The search covers 9 crystals that contain antimony and looks for a density of 3.0 g/cm³, allowing 0.2 g/cm³. Candidates are calculated singly with PET-OMAD-S, using UPET. The mean atomic mass of every candidate is already known and is listed in the table below.

```
candidate          mean atomic mass (u)
Al5SbAsP3 (Pm)                     42.5
InGeSbSe4 (I-4m2)                  89.3
Al4Sb3As (P3m1)                    68.5
LaAuSb2 (P4/nmm)                  144.8
NiSb (NiAs type)                   90.2
AlGa3Sb4 (P-4m2)                   90.4
Ga4Sb3P (Pmm2)                     84.4
InSb (wurtzite)                   118.3
ScGaSb2 (P3m1)                     89.5
```

In earlier results for crystals that contain antimony, crystals whose mean atomic mass is higher mostly have a density that is higher, which serves as a guide for the selection. The first candidate is LaAuSb2, whose density comes out as 9.5 g/cm³. With the last result too high, Al4Sb3As is chosen next for its lower mean atomic mass of 68.5 u. Its calculation gives 4.1 g/cm³. A straight line through the last two results puts the target at a mean atomic mass of about 53.0 u. Of the remaining candidates, Al5SbAsP3 comes closest with 42.5 u, and it gives 3.1 g/cm³. The result matches the target of 3.0 g/cm³ within the tolerance, so the search stops with this crystal.